We search 10 crystals that contain nitrogen for one with a band gap of 1.873 eV (to within 0.200 eV), calculating candidates one by one with r2SCAN in VASP.

Earlier calculations give the mean nearest-neighbour distance of each candidate, listed below.

| candidate | structure | mean nearest-neighbour distance (Å) |
|---|---|---|
| H4NF | P6_3mc | 1.143 |
| YScIn2N4 | R-3m | 2.331 |
| Ti5SiN8 | F-43m | 1.907 |
| SiGe3Sn2N8 | Pm | 1.834 |
| AlB4N5 | R3m | 1.569 |
| ZrHfTiN3 | I4mm | 2.186 |
| In3AgSe2N2 | P-4m2 | 2.352 |
| Ti2CN4 | P-3m1 | 1.646 |
| BNO4 | P3_121 | 1.396 |
| ZrSi3Ge2N8 | C2 | 1.767 |

Earlier results for crystals that contain nitrogen show that those with a larger mean nearest-neighbour distance mostly have a smaller band gap, which guides our choice among them.

ZrHfTiN3 comes first, and its band gap is 0.000 eV. Since the value falls short, we try SiGe3Sn2N8, whose mean nearest-neighbour distance is smaller at 1.834 Å. It gives 1.878 eV. With 1.878 eV, SiGe3Sn2N8 reaches the target of 1.873 eV. The search took two runs.